For CaCl2 (rutile), the pressure was varied to bring the mean nearest-neighbour distance to 2.6626 Å, within 0.0070 Å. Each run was an r2SCAN calculation in VASP. For this question, the available settings were 0, 1.5, 3 and 6 GPa, and each run used one of these values.

I started at 0 GPa, which gave 2.7435 Å. At this point the value was too high. From physics, pressure usually brings the atoms closer together. Following this, 1.5 GPa was run next and gave 2.7007 Å. A straight line through the last two runs reached the target at about 2.8 GPa. The nearest available setting was 3 GPa, which gave 2.6652 Å. The result was within the tolerance, and the search ended here after three runs.